**Search among films that contain gallium for a target surface energy**

The task is to pick out, from 11 films that contain gallium, a crystal whose surface energy is 0.27 J/m² within 0.06 J/m². Candidates are run one after another with SevenNet-l3i5 in SevenNet 0.13.0.

From previous calculations, the mean nearest-neighbour distance of each candidate is as follows.

| candidate | crystal structure | film | mean nearest-neighbour distance (Å) |
|---|---|---|---|
| AlGa4AsP4(11-20) | R3m | 7.8 Å | 2.36 |
| V4GaS8(001) | F-43m | 4.9 Å | 2.28 |
| Sc4AlGaN6(010) | C2/m | 4.6 Å | 2.10 |
| AlGaO3(10-11) | R-3 | 8.1 Å | 1.82 |
| Ga5BiSb4(11-20) | R3m | 4.4 Å | 2.66 |
| AlGa2N3(11-20) | P3m1 | 4.8 Å | 1.87 |
| Ga2O3(0001) | R-3c | 6.7 Å | 1.88 |
| Ti2GaSi(010) | Pmc2_1 | 15.3 Å | 2.55 |
| AlGaBi2(11-20) | P3m1 | 6.7 Å | 2.72 |
| GaIn2SbAs2(11-20) | P3m1 | 4.4 Å | 2.60 |
| Al2GaInN4(11-20) | P3m1 | 6.5 Å | 1.89 |

Earlier results for films that contain gallium show that those with a larger mean nearest-neighbour distance mostly have a lower surface energy. Used this to choose the next candidate.

1. Started with Al2GaInN4(11-20). Its surface energy comes out at 1.47 J/m².
2. Going to a larger mean nearest-neighbour distance because the value is too high: AlGa4AsP4(11-20), mean nearest-neighbour distance 2.36 Å, result 0.70 J/m².
3. The last two results, joined by a straight line, meet the target at a mean nearest-neighbour distance of about 2.62 Å. Of the remaining crystals, GaIn2SbAs2(11-20) (2.60 Å) is closest. It gives 0.36 J/m².
4. From a linear estimate the target should lie at a mean nearest-neighbour distance of about 2.66 Å. The nearest candidate still untried is Ga5BiSb4(11-20), at 2.66 Å, which gives 0.34 J/m².
5. Since the last result is too high, tried AlGaBi2(11-20) (a larger mean nearest-neighbour distance, 2.72 Å) and got 0.26 J/m².

Match found: this is the crystal that was looked for. Search closed.